**Results of the electron affinity search over films that contain selenium**

Here is the search for an electron affinity of 4.5 eV, within 0.1 eV, among 10 films that contain selenium. Each candidate was calculated in turn with PBE in GPAW 26.7.0. Earlier calculations already give the band gap of every candidate, listed below.

```
candidate,crystal structure,film,band gap (eV)
CuAgGeSe3(010),Cm,6.2 Å,0.6
MgZnSe2(11-20),P3m1,10.4 Å,2.2
ZnGeSeC(11-20),R3m,5.3 Å,0.3
BaSe(110),rock salt,18.9 Å,1.6
Zn6Se5S(010),Cm,12.1 Å,1.7
Li3PSe2S2(100),P-42_1m,15.4 Å,1.9
Zn4TeSeS2(010),Cm,10.1 Å,1.9
PtSnSe4(110),Imma,5.4 Å,0.1
ZnCdSe2(11-20),R3m,8.4 Å,1.5
Bi2Se3(001),Pnma,17.1 Å,1.0
```

Among films that contain selenium, a larger band gap has mostly gone with a smaller electron affinity in earlier results. That steered which candidate I picked next. ZnCdSe2(11-20) came first and gave 4.2 eV. With the result too low, Bi2Se3(001) came next because of its smaller band gap (1.0 eV). It gave 4.3 eV. Too low, so I picked CuAgGeSe3(010), whose band gap of 0.6 eV is smaller. Its result was 4.5 eV. That matches the target of 4.5 eV, so the search among the crystals ended here after three runs.